Finding a suitable volume per atom among crystals of space group P6_3/mmc

Among 14 crystals of space group P6_3/mmc, we search for one whose volume per atom equals 23.11 Å³ to within 1.00 Å³. Each candidate is calculated in turn with r2SCAN in VASP.

For every candidate, the mean atomic mass is known in advance and is given in the following table.

| candidate | mean atomic mass (u) |
|---|---|
| InSb | 118 |
| Zn | 65 |
| Cu | 64 |
| InP | 73 |
| GaAs | 72 |
| InO2 | 49 |
| Pb | 207 |
| SnSe | 99 |
| Sr | 88 |
| P | 31 |
| InAs | 95 |
| Ga | 70 |
| Ca | 40 |
| PbO | 112 |

Within crystals of space group P6_3/mmc, earlier results link a higher mean atomic mass to a larger volume per atom in most cases, which offers a guide for the search.

We begin with InO2, for which the calculation gives 13.95 Å³. Since the value is too low, we move to a crystal with a higher mean atomic mass, namely InP at 73 u. Its result is 24.96 Å³. A straight line through the last two results puts the target at a mean atomic mass of about 69 u. Among the remaining candidates, Ga comes nearest, at 70 u, and it gives 17.66 Å³. Being below the target, this result leads us to GaAs, which has a higher mean atomic mass of 72 u. The calculation returns 22.57 Å³. With GaAs at 22.57 Å³, the target is met.